Target for this search: a density of 5.4 g/cm³, within 0.3 g/cm³, among 12 crystals of three elements. The candidates are calculated one by one with PBEsol in VASP. As a guide, the mean atomic mass of each candidate is tabulated below.

| candidate | structure | mean atomic mass (u) |
|---|---|---|
| BaSrBi6 | P4/mmm | 184.9 |
| Li2Zn5Pt5 | Cmm2 | 109.7 |
| Ca3SeC | Pm-3m | 42.2 |
| FeCO3 | R-3c | 23.2 |
| ZnCr3N | Pm-3m | 47.1 |
| IrRuSe4 | P2_1/c | 101.5 |
| ZnCd3Te4 | Amm2 | 114.1 |
| Sn3Se2S | I4/mmm | 91.0 |
| TaNbW2 | Cmm2 | 160.4 |
| SiSnC2 | P6_3mc | 42.7 |
| Cr5AlSi4 | P4/mmm | 39.9 |
| MnCo2Si | Heusler | 50.2 |

In earlier work on crystals of three elements, crystals with a higher mean atomic mass have mostly shown a higher density. The next candidate is chosen with this in mind. The first calculation, for TaNbW2, yielded 16.1 g/cm³. The result exceeds the target. The next candidate is therefore FeCO3, whose mean atomic mass is lower at 23.2 u. Its result was 4.1 g/cm³. Drawing a straight line through the previous two results pointed to a mean atomic mass of about 38.1 u. Among those left, Cr5AlSi4 (39.9 u) was closest. Its result was 5.6 g/cm³. This identifies the crystal in question, and no further candidates were examined.